At which share of In replaced by Ga does the density of In3AsP2 (P4mm) reach 5.15 g/cm³, within 0.03 g/cm³? We answer this with PBE calculations in VASP 6.6.1. The search is limited to 0, 33.3, 66.7 and 100 %. Runs at other settings are not possible.

First run: 33.3 %, giving 5.54 g/cm³. Above target. With only one run the direction is unclear, so we test 100 %, which gives 5.16 g/cm³. This lies within the tolerance of the target. The search took two runs.